Finding the strain along [001] under uniaxial stress at which MgTiPtO4 (Imma) reaches a target volume per atom

Using Quantum ESPRESSO with PBEsol, the search determines the strain along [001] under uniaxial stress at which the volume per atom of MgTiPtO4 (Imma) equals 11.890 Å³, within a tolerance of 0.008 Å³. Runs are possible only at the following settings: -2, -1, 0, +1 and +2 %.

The initial run is made at 0 % and returns 11.852 Å³. The value obtained so far is too low. Because stretching a crystal usually gives it more volume, the search moves to +1 %, which gives 11.891 Å³. The result is within the tolerance, so the workflow accepts it and stops the search. Interpolation between the runs gives about +0.97 % as the setting for exactly 11.890 Å³.